Share of P replaced by As and the mean nearest-neighbour distance of SnP (rock salt): locating a target value

Exercise: at which share of P replaced by As does the mean nearest-neighbour distance of SnP (rock salt) reach 2.756 Å, within 0.005 Å? We answer this with calculations using PET-OMAD-S in UPET. Calculations are available only at 0, 25, 50, 75 and 100 %.

We start at 50 %. The result is 2.808 Å.
The value is above the target. We do not yet know the direction. A second run at 75 % gives 2.832 Å.
Wrong direction. Next is 0 %, on the other side, which gives 2.755 Å.
That is within the tolerance, and no further run is needed.